### Searching crystals that contain aluminium for a given density of states near the Fermi level

This search runs through 10 crystals that contain aluminium one by one. It stops at a density of states near the Fermi level of 0.21 states/eV per atom, within 0.01 states/eV per atom. All calculations use r2SCAN+D3(BJ) in GPAW 26.7.0. Earlier calculations give the mean nearest-neighbour distance of each candidate:

<table>
<tr><th>candidate</th><th>mean nearest-neighbour distance (Å)</th></tr>
<tr><td>BaAlSi (P-6m2)</td><td>2.8481</td></tr>
<tr><td>Al2In2SbN3 (P3m1)</td><td>2.0730</td></tr>
<tr><td>AlPTe4 (I222)</td><td>2.4964</td></tr>
<tr><td>AlSb (rock salt)</td><td>2.8455</td></tr>
<tr><td>AlP (rock salt)</td><td>2.5126</td></tr>
<tr><td>AlAs (rock salt)</td><td>2.6187</td></tr>
<tr><td>AlP (WC type)</td><td>2.5405</td></tr>
<tr><td>AlSb (I-4m2)</td><td>2.8061</td></tr>
<tr><td>BaAl4 (I4/mmm)</td><td>2.8576</td></tr>
<tr><td>BaAl2C2 (P-3m1)</td><td>2.2799</td></tr>
</table>

For crystals that contain aluminium, mean nearest-neighbour distance and density of states near the Fermi level tend to rise together. Earlier results show a larger mean nearest-neighbour distance mostly paired with a higher density of states near the Fermi level. This steers the choice.

1. The opening candidate, AlSb (rock salt), yields 0.53 states/eV per atom.
2. That is too high. The next candidate has a smaller mean nearest-neighbour distance: BaAl2C2, at 2.2799 Å. It gives 0.20 states/eV per atom.

This is the crystal that was looked for. The search took two runs.